The question here is which of 11 crystals that contain nitrogen has a density of 4.8 g/cm³, within 0.3 g/cm³. We calculate the density one candidate at a time, with LAK in VASP. Each candidate's mean atomic mass is available from the outset and is listed below.

| candidate | mean atomic mass (u) |
|---|---|
| Ta2VN3 (R32) | 75.81 |
| ZrN (rock salt) | 52.62 |
| In3BN4 (P3m1) | 51.41 |
| ScGaInN3 (P3m1) | 45.25 |
| Ti3AlN (Pm-3m) | 36.92 |
| TiCrCN (Cm) | 31.47 |
| ZrHfN2 (P4/mmm) | 74.43 |
| Sc2BN3 (P3m1) | 23.79 |
| In2PN (P-4m2) | 68.66 |
| KN2 (I4/mmm) | 22.37 |
| ZnSiN2 (P3m1) | 30.37 |

Earlier results for crystals that contain nitrogen show that those with a higher mean atomic mass mostly have a higher density. This guides which candidate to try next.

First up is TiCrCN. The calculation gives a density of 5.4 g/cm³. We need to come down, so we try ZnSiN2, whose mean atomic mass of 30.37 u is lower. The calculation gives 4.7 g/cm³. That matches 4.8 g/cm³ within the tolerance, so this crystal is the one, found after two runs.